Which biaxial strain in the (001) plane gives Bi2SeO2 (I4/mmm) a minimum optical phonon frequency of 74 cm⁻¹, to within 2 cm⁻¹? We find out by calculating with PBEsol in SIESTA. We can only run calculations at -1.6, -0.8, 0, +0.8 and +1.6 %, so those are the settings we have to work with.

We begin with +1.6 %, which gives 39 cm⁻¹. Starting at an end of the range, we get a value that is too low. That leaves one direction to search in. 0 % comes next and gives 59 cm⁻¹. Good direction, too short a step. We go further, to -0.8 %, and get 65 cm⁻¹. The linear estimate from the last two runs puts the target at about -2.00 %. So we go to -1.6 %, the nearest setting we have, which gives 73 cm⁻¹. That falls inside the tolerance around the target, and we are done after four runs.